# The maximum zone-centre vibration frequency of GaAs (zinc blende) as a function of share of As replaced by N

Problem: determine the share of As replaced by N that gives GaAs (zinc blende) a maximum zone-centre vibration frequency of 685 cm⁻¹ ± 20 cm⁻¹. Method: r2SCAN, as run in VASP. The setting can take only the values 0, 50, 75 and 100 %, and each run uses one of these.

The first run, at 75 %, gives 536 cm⁻¹. The value is below the target. Since a single point gives no direction, a second run follows at 0 %. It gives 265 cm⁻¹. That step increased the distance to the target. A run on the opposite side, at 100 %, gives 686 cm⁻¹. This is within the tolerance, so the search ends. If the runs are interpolated, the setting that gives exactly 685 cm⁻¹ is about 99.8 %.